# Matching a required minimum direct gap within a set of crystals that contain bromine

The task: among 9 crystals that contain bromine, find one with a minimum direct gap of 4.4 eV, give or take 0.2 eV. Each candidate is calculated separately with PBEsol, using the unnamed plane-wave code. Here is the formation energy of each candidate, taken from earlier calculations.

<table>
<tr><th>candidate</th><th>structure</th><th>formation energy (eV/atom)</th></tr>
<tr><td>Li6BrClO2</td><td>P4/mmm</td><td>-1.82</td></tr>
<tr><td>Na2SiI5Br</td><td>I4mm</td><td>-0.84</td></tr>
<tr><td>RbSr2AsBr2</td><td>P-6m2</td><td>-1.62</td></tr>
<tr><td>Ca5Br8Cl2</td><td>P4/n</td><td>-2.23</td></tr>
<tr><td>LiCuBrF</td><td>P3m1</td><td>-1.24</td></tr>
<tr><td>Cs2SiI5Br</td><td>I4mm</td><td>-1.11</td></tr>
<tr><td>RbKAl2Br8</td><td>Cmmm</td><td>-1.37</td></tr>
<tr><td>K2SeBr6</td><td>Fm-3m</td><td>-1.06</td></tr>
<tr><td>Cs2GePbBr6</td><td>Fm-3m</td><td>-1.33</td></tr>
</table>

This trend holds for crystals that contain bromine in earlier results: a higher formation energy mostly comes with a smaller minimum direct gap. It helps us decide which candidate to try.

Starting with Cs2SiI5Br, we get 0.2 eV. Being below the target, the result points to a lower formation energy. For Ca5Br8Cl2 (formation energy -2.23 eV/atom), the calculation gave 4.3 eV. This crystal meets the target, and we have found it after two runs.